At what thickness of a film with (001) faces does the electron affinity of AgCl (rock salt) reach 4.522 eV, to within 0.005 eV? We answer this with calculations using PBE in VASP. Runs are available only at 8.4, 11.2, 14 and 16.8 Å, and no intermediate settings may be used.

A first calculation at 11.2 Å yields 4.493 eV.
That lies too low, but with only one result we cannot yet tell which way to move. A second run at 14 Å gives 4.499 eV.
Since the last step helped but fell short, we go on to 16.8 Å, which gives 4.522 eV.
This falls within the tolerance, and with it the search ends after three runs in all.